# Identification of a crystal with the required Young's modulus among crystals that contain tin

Which of 10 crystals that contain tin has a Young's modulus of 95.52 GPa, within 10.00 GPa? Candidates are calculated one after another with SevenNet-l3i5 in SevenNet 0.13.0.

Values of mean nearest-neighbour distance already calculated for the candidates are collected in the following table.

```
candidate          mean nearest-neighbour distance (Å)
Si6GeSnO16 (Immm)                               1.8009
SnSiO4 (Cmmm)                                   1.8486
SiSn5C6 (P31m)                                  2.0648
SnTe2 (Fd-3m)                                   2.9859
Ni3Pd3Sn2 (Pmm2)                                2.7004
HgSiSnO (R3m)                                   2.2621
Si7Sn5 (P3m1)                                   2.5217
Al2SnC2 (P-3m1)                                 2.1765
SiGe2SnO8 (Immm)                                1.8615
Ge13Sn (Cm)                                     2.5034
```

Among crystals that contain tin, a larger mean nearest-neighbour distance has mostly been found together with a lower Young's modulus in earlier calculations, and the search is guided accordingly. First, SnTe2 is calculated. Its Young's modulus is 16.32 GPa. Since the value is too low, Ni3Pd3Sn2 is calculated next for its smaller mean nearest-neighbour distance of 2.7004 Å. The result is 94.25 GPa. This crystal is therefore the one that was sought, and the search ends.